### Screening crystals of space group Pmn2_1 by Young's modulus

Among 11 crystals of space group Pmn2_1, the aim was a Young's modulus of 29 GPa to within 7 GPa. Each candidate was calculated in turn with MACE-MPA-0 in MACE. The table below lists the volume per atom of each candidate from earlier calculations.

```
candidate,volume per atom (Å³)
Ti2Ni2SiGe,13.696
In2TeSe,31.759
InPt2As,18.464
CoRuSiGe,13.607
TaIr2MoSi2,14.372
AlGaInSb3,31.761
Pt2SiGe,15.959
CdTeO4,15.398
Fe3NiAsP,11.765
ZrRuN,13.315
ZnBeO2,9.394
```

Among crystals of space group Pmn2_1, earlier results had shown that the Young's modulus was mostly lower where the volume per atom was larger. We used this to pick candidates. The Young's modulus of Fe3NiAsP, the first candidate, was 131 GPa. The result was above the target, so InPt2As came next, at a larger volume per atom of 18.464 Å³. It gave 92 GPa. From a straight line through the two latest results, the target lay near a volume per atom of 29.285 Å³. We took In2TeSe, at 31.759 Å³, and obtained 25 GPa. It met the target of 29 GPa, so no further crystals were examined.